This search runs through 12 crystals of space group Pmmn, one HSE06@PBE calculation in GPAW 26.7.0 at a time, until a band gap of 0.843 eV, within 0.200 eV, turns up. The atomic positions and cell shapes are relaxed beforehand with PBEsol.

The following table gives the known mean atomic mass of each candidate.

| candidate | mean atomic mass (u) |
|---|---|
| K3AuGe4 | 76 |
| Ca2Mg2OF6 | 24 |
| Nb2O5 | 38 |
| Ta2O5 | 63 |
| CaZnO2 | 34 |
| Rb3AuGe4 | 93 |
| Mg2Hg2OF6 | 53 |
| ZrHfSe4 | 98 |
| ZrHfO4 | 56 |
| CdPbS2 | 96 |
| ZnPbS2 | 84 |
| Hf2SiSnO8 | 53 |

Earlier data on crystals of space group Pmmn suggest that the mean atomic mass and the band gap move apart: a higher mean atomic mass mostly comes with a smaller band gap. The choice of candidates follows this.

First up is Mg2Hg2OF6, yielding 3.625 eV. Since the value lies above the target, we choose ZnPbS2 for its higher mean atomic mass, 84 u. Its result is 0.979 eV. That matches the target of 0.843 eV, and the search ends after two runs.